The question is at which pressure the change in volume per atom of Sr2Al5Ga3 (P2) comes to -1.8 %, within 0.2 %. It is settled by PET-OMat-S calculations run in UPET. Calculations are available at 1, 2, 3 and 4 GPa and at no other settings.

A first calculation at 2 GPa yields -3.5 %. That is too low, and one run does not show which way to go, so a second run is made at 4 GPa. It gives -6.5 %. The last two runs give a linear estimate of about 0.9 GPa. Nearest available: 1 GPa, with -1.8 %. Target reached within the tolerance after three runs, so no further runs are needed.